At what pressure does the volume per atom of WMo2C3 (P-6m2) reach 9.96 Å³, within 0.01 Å³? We answer this with PET-OMAD-S calculations in UPET. Calculations can only be run at the following settings: 0, 3, 6 and 9 GPa.

Starting at 0 GPa, we obtain 10.22 Å³. So far the result is too high, and pressure lowers the volume per atom. That points to 3 GPa, which gives 10.13 Å³. The last two points, joined by a straight line, meet the target at about 8.7 GPa. We used 9 GPa, the nearest setting, which gives 9.96 Å³. That is within the tolerance of the target, so the search stops here.